## The ionisation energy of films that contain oxygen and the choice of one crystal to match a target

The exercise asked which of 13 films that contain oxygen had an ionisation energy of 7.464 eV, within 0.200 eV. The ionisation energy was calculated with PBEsol in CP2K 2026.2, one candidate at a time. All crystal structures had been relaxed beforehand with HSE06.

Each candidate's band gap had been calculated earlier. The values were as follows.

\begin{tabular}{lrrr}
\hline
candidate & crystal structure & film & band gap (eV) \\
\hline
LaTaO4(110) & Cmc2\_1 & 7.6 Å & 3.8 \\
HfO2(010) & Pnma & 9.9 Å & 3.8 \\
TeO2(100) & P2\_12\_12\_1 & 10.7 Å & 2.7 \\
Mg2V2O7(110) & C2/m & 5.0 Å & 2.9 \\
SrZnO2(010) & Pnma & 8.3 Å & 1.5 \\
Ba2Cu2O3(100) & C2/m & 12.9 Å & 1.7 \\
Ca2Ge3O8(110) & C2/m & 10.3 Å & 3.0 \\
Ba2Sn3O8(110) & C2/m & 11.4 Å & 1.9 \\
MgGeO3(10-11) & R-3 & 12.3 Å & 2.5 \\
Sc6TeO12(10-11) & R-3 & 11.8 Å & 3.0 \\
NbGaO4(001) & P2/c & 4.9 Å & 2.7 \\
Ba3MoO6(010) & C2/m & 6.0 Å & 2.6 \\
Sr3SiO(100) & Pnma & 10.6 Å & 0.3 \\
\hline
\end{tabular}

Among films that contain oxygen, earlier results showed that the ionisation energy was mostly higher where the band gap was larger. The search followed this trend.

The search started with NbGaO4(001). Its ionisation energy was 7.104 eV. Since the value was below the target, the search moved to a larger band gap with Mg2V2O7(110), at 2.9 eV, which gave 7.608 eV. This crystal met the target within the tolerance, and the search ended after two runs.